**Finding the biaxial strain in the (001) plane at which Al2Ga2InP5 (I-4m2) reaches a given mean nearest-neighbour distance**

Aim: find the biaxial strain in the (001) plane at which Al2Ga2InP5 (I-4m2) has a mean nearest-neighbour distance of 2.3699 Å (tolerance 0.0020 Å). Method: PBEsol, run in Quantum ESPRESSO 7.5. Only -4.5, -3, -1.5 and 0 % can be run, and nothing else is available.

The first calculation, at 0 %, comes out at 2.3824 Å. The result is too high, and stretching a crystal usually moves its atoms apart. Moved to -1.5 % accordingly, which gives 2.3702 Å. Inside the tolerance, so search finished. Total: two runs.